At which biaxial strain in the (10-10) plane does the density of TaSiC2 (P3m1) reach 7.73 g/cm³, within 0.01 g/cm³? Calculations with SevenNet-l3i5 in SevenNet answer this. Settings other than -1, -0.5, 0, +0.5 and +1 % are not available.

The first run, at -1 %, gives 7.92 g/cm³. Because stretching a crystal usually lowers its density, a value that is too high calls for a move to -0.5 %. That setting gives 7.87 g/cm³.

A straight line through the last two runs reaches the target at about +0.90 %. The nearest available setting, +1 %, gives 7.73 g/cm³. The result is within the tolerance, so the search stops here, after three runs.